Among 9 crystals of four elements, the aim is to find a crystal with a bulk modulus of 247.2 GPa, within 4.0 GPa. Each candidate is calculated in turn, using SevenNet-l3i5+D3(BJ) in SevenNet 0.13.0. Each candidate's mean nearest-neighbour distance has been calculated before, and the table below summarizes these results.

```
candidate  structure  mean nearest-neighbour distance (Å)
Ti2SiGeO8      I-4m2                                 1.74
Mg2SiGeN4         Pc                                 1.84
Si2GeSnO8       Cmm2                                 1.82
HfTiPb2O6       P4mm                                 2.06
YTaBr4Cl4         P2                                 2.47
ZnGaTlO4         R3m                                 2.02
ScTa2AlO8         P2                                 1.93
AlGaIn2O6      P-6m2                                 1.97
ZrHfGe2O8        I-4                                 1.85
```

Among crystals of four elements, earlier results show that those with a larger mean nearest-neighbour distance mostly have a lower bulk modulus. This guides the choice of the next candidate.

The first calculation, for YTaBr4Cl4, yields 12.3 GPa. Since the result lies below the target, a crystal with a smaller mean nearest-neighbour distance is taken next: Ti2SiGeO8, at 1.74 Å, which gives 246.6 GPa. With this value the crystal meets the requirement, and no further candidates need to be calculated.